**Biaxial strain in the (100) plane needed for SrNiSnH (P4/nmm) to reach a target in-plane stress**

For SrNiSnH (P4/nmm), the biaxial strain in the (100) plane was sought at which the in-plane stress equalled -1.31 GPa to within 0.20 GPa. All runs used LDA in VASP. No runs could be made outside the settings -2.4, -1.2, +1.2 and +2.4 %.

At +2.4 %, the initial run yielded 2.28 GPa.

It was known that more stretching needs more tensile stress. As the current value was too high, the search moved to -1.2 %, which gave -1.29 GPa. This satisfied the target value, -1.31 GPa, within the tolerance. The search was stopped after two runs.